This section searches 9 single layers for an ionisation energy of 5.117 eV, within 0.060 eV. Calculations are done individually with GPAW 26.7.0, using RPBE. The calculations were performed on structures previously relaxed with PBE. Values of band gap for each candidate, from earlier calculations, are listed below.

```
candidate,band gap (eV)
Sb2Te3,0.7
InCl,2.9
Zr2TeSeS2,0.3
InI,2.3
ZrTiSn2S8,0.3
InBr,2.5
As2Se3,0.7
Sb2Se3,0.8
ZrSnS4,0.4
```

Among single layers, a larger band gap has mostly been found together with a lower ionisation energy in earlier results. This trend is used to select candidates.

1. The search starts with ZrSnS4, which gives 6.552 eV.
2. Since the value is above the target, InBr is chosen next for its larger band gap of 2.5 eV. It yields 4.855 eV.
3. A linear estimate from the last two results gives a band gap of roughly 2.2 eV. The closest remaining candidate is InI (2.3 eV), with a result of 4.687 eV.
4. The result for InI does not follow the trend in band gap. The search is continued with this in mind. Since the value is below the target, Sb2Se3 is chosen next for its smaller band gap of 0.8 eV. It yields 5.125 eV.

This is the required crystal. The search is complete after four runs.